### Finding a wanted minimum direct gap among crystals that contain aluminium

Among 8 crystals that contain aluminium, I searched for one with a minimum direct gap of 0.89 eV, within 0.10 eV. The calculations used WC in FLEUR, one candidate per run. The structures were not relaxed with the method used here. That step was done with r2SCAN. For all candidates, the mean atomic mass is known beforehand:

| candidate | structure | mean atomic mass (u) |
|---|---|---|
| TiMnAlPt | F-43m | 81 |
| LuAl2BiO6 | P4/mmm | 53 |
| AlIn4P5 | I-4m2 | 64 |
| AlTlTe2 | I4/mcm | 122 |
| GaAlP2 | I-42d | 40 |
| LiAlO2 | I4_1/amd | 16 |
| AlAgO2 | R-3m | 42 |
| LaAl2BiO6 | P-3m1 | 50 |

I went by a trend seen in earlier results for crystals that contain aluminium. Those with a higher mean atomic mass mostly have a smaller minimum direct gap. The first candidate is LiAlO2. Its minimum direct gap comes out as 6.43 eV. That is too high. So the next candidate has a higher mean atomic mass: AlTlTe2, at 122 u. It gives 0.57 eV. This falls short. TiMnAlPt has a lower mean atomic mass, 81 u, so I tried it next. It gives 0.25 eV. With TiMnAlPt, the rule of thumb failed. Other factors besides mean atomic mass matter here. A lower mean atomic mass is sought in the next candidate because the last result lies below the target. This leads to AlIn4P5, with 64 u, which gives 0.86 eV. This is the one. The search among the crystals stops here.